BaSe (rock salt): bulk modulus as controlled by pressure

Using PBEsol in Quantum ESPRESSO, the pressure was adjusted from run to run to bring the bulk modulus of BaSe (rock salt) to 46.5 GPa, within 1.0 GPa. The available settings are limited to 0, 1.5, 3 and 6 GPa.

A first calculation at 0 GPa returns 40.5 GPa. An undershoot at the very first run, which used the outermost setting, leaves a single direction open. Moving one step in that direction, to 3 GPa, gives 53.5 GPa. The last two runs, joined by a straight line, point to about 1.4 GPa. Taking the nearest available setting, 1.5 GPa, gives 47.1 GPa. This meets the target within the tolerance, and the search finished after three runs.